### Searching crystals that contain indium for a given mean nearest-neighbour distance

Which of 13 crystals that contain indium has a mean nearest-neighbour distance of 2.249 Å, to within 0.040 Å? We calculate the mean nearest-neighbour distance for one candidate at a time, using PBE in SIESTA. For each candidate we already know the mean atomic mass, as shown in the following table.

```
candidate    structure  mean atomic mass (u)
Sc5InN6           C2/m                    35
ScInSi2O7         C2/c                    30
Al3Ga2InP5N         Cm                    42
AlGaIn2Sb4        P3m1                   102
Al3Ga3In2N8         Cm                    39
LiIn2Ru        Heusler                    84
AlInBi2            R3m                   140
ZrInN2          P4/mmm                    59
GaIn2P3             Cc                    65
ZnIn2Ge           Cmcm                    92
ScAl2InN4        I-4m2                    34
Na3In           I4/mmm                    46
In3CoCu           P3m1                    93
```

For crystals that contain indium, earlier results indicate that mean atomic mass and mean nearest-neighbour distance mostly rise together: those with a higher mean atomic mass tend to have a larger mean nearest-neighbour distance. We let this steer the search.

The first candidate is ZnIn2Ge, and its mean nearest-neighbour distance comes out as 2.787 Å.

We are above the target and therefore move to a lower mean atomic mass. For ZrInN2, at 59 u, we find 2.334 Å.

If the last two results are joined by a straight line, the target falls at a mean atomic mass of about 53 u. The remaining candidate closest to this is Na3In, with 46 u, and we find 3.482 Å.

With Na3In the value moved the wrong way, which shows that the mean atomic mass is not the only thing that matters. We carry on. Since the result is too high, we choose ScInSi2O7, whose mean atomic mass of 30 u is lower. The calculation gives 1.737 Å.

Joining the last two results by a straight line, we expect the target near a mean atomic mass of 35 u. The closest remaining candidate is Sc5InN6, at 35 u, which yields 2.243 Å.

This crystal is therefore the one we were looking for.